Adjusting the share of Mg replaced by Ca to set the mean nearest-neighbour distance of MgHgO2 (R-3m)

For MgHgO2 (R-3m), the aim was to find the share of Mg replaced by Ca at which the mean nearest-neighbour distance came to 2.0220 Å, to within 0.0030 Å. This was done by calculations with PBEsol, using the unnamed plane-wave code. Only the settings 0, 33.3, 66.7 and 100 % were open to calculation.

The first run, at 66.7 %, gave 2.0397 Å.

As the result lay above the target and the direction was not yet known, a second run was made at 33.3 %. This gave 2.0230 Å. It fell within the tolerance, so the search stopped at this point.